## Finding the share of Se replaced by Te that gives Ga2SeS (single layer) the wanted mean nearest-neighbour distance

For Ga2SeS (single layer), I'm looking for the share of Se replaced by Te that gives a mean nearest-neighbour distance of 2.4085 Å ± 0.0030 Å, using PET-OMAD-S in UPET 0.3.1. Calculations were possible at 0, 25, 50, 75 and 100 %, and at no other settings.

Starting at 25 % gives 2.3820 Å. That's too low, and one run doesn't show which way to go, so the next is at 50 %. It gives 2.3957 Å.

The last two runs, joined by a straight line, hit the target at roughly 73 %. 75 % is the nearest setting I can use, and it gives 2.4096 Å. This one is inside the tolerance, and the search ends with three runs.